Which of these 9 crystals that contain thallium has a band gap of 7.5 eV, within 0.3 eV? The band gap is calculated with G0W0@PBEsol in VASP, one candidate at a time. The crystal structures were relaxed with PBE before these calculations. The table below gives the known mean atomic mass for each candidate.

```
candidate  structure  mean atomic mass (u)
NbTlC2        P6_3mc                  80.3
Sr2TlAsI2      P-6m2                 118.1
YTlS2           R-3m                  89.4
TiTl2F6        P-3m1                  63.4
TlAuSnF6        P3m1                  70.4
TlBiS2          R-3m                 119.4
TaTl3Se4       I-43m                 138.7
ScTlS2      P6_3/mmc                  78.4
KTiTlF6         P3m1                  45.0
```

In earlier results for crystals that contain thallium, the ones with a higher mean atomic mass mostly had a smaller band gap. This serves as a guide for the search.

A first calculation for ScTlS2 yields a band gap of 1.5 eV.

To bring the value up, a crystal with a lower mean atomic mass is needed. KTiTlF6, with a mean atomic mass of 45.0 u, gives 7.5 eV.

That matches 7.5 eV within the tolerance, so this crystal is the one sought, found after two runs.